Searching crystals that contain nitrogen for a given effective electron mass

Which of these 11 crystals that contain nitrogen has an effective electron mass of 0.17 mₑ? We accept anything within 0.04 mₑ and check candidates one by one with PBEsol calculations in Quantum ESPRESSO.

From earlier calculations, we already know the minimum direct gap of each candidate:

```
candidate        minimum direct gap (eV)
Sc2GaBN4 (Pm)                      1.811
YAlGa2N4 (P3m1)                    2.049
BaSrNF (R3m)                       1.540
Sc3AlB2N6 (Cm)                     2.337
Al2B3N5 (R3m)                      3.543
B6PN5 (R3)                         3.814
YSc2GaN4 (R-3m)                    1.371
Cs2PNO6 (Pm)                       3.082
CsCSN (Pnma)                       4.192
YAlIn2N4 (Pmm2)                    0.388
YGa2N3 (P3m1)                      1.445
```

Earlier results give a useful rule for crystals that contain nitrogen: where the minimum direct gap is larger, the effective electron mass is mostly larger as well. We let this guide the choice.

The first candidate is Al2B3N5, which gives 0.45 mₑ. The result exceeds the target, so a smaller minimum direct gap is needed. Cs2PNO6 has 3.082 eV and gives 1.04 mₑ. Cs2PNO6 doesn't follow the rule of thumb, since its result lies further from the target. So there is more to it than the minimum direct gap. Since the result is above the target, a crystal with a smaller minimum direct gap is chosen next. This is YGa2N3, whose minimum direct gap is 1.445 eV, and it gives 0.16 mₑ. That settles it: this is the crystal we were looking for, found after three runs.